# Choice of pressure for a required volume per atom in Si5GeN8 (I-4)

The volume per atom of Si5GeN8 (I-4) depends on the pressure. Target: 9.447 Å³, tolerance 0.020 Å³. Each run is a PBEsol calculation in Quantum ESPRESSO 7.5. Runs are possible at 0, 4, 8 and 12 GPa only.

The first run is at 0 GPa. It gives 9.886 Å³. The last result was too high. The next step follows because pressure lowers the volume per atom. It is 4 GPa, which gives 9.733 Å³.

The last two points, joined by a straight line, hit the target near 11.5 GPa. Next run: 12 GPa. Result: 9.456 Å³. This is within the tolerance. The search ends after three runs.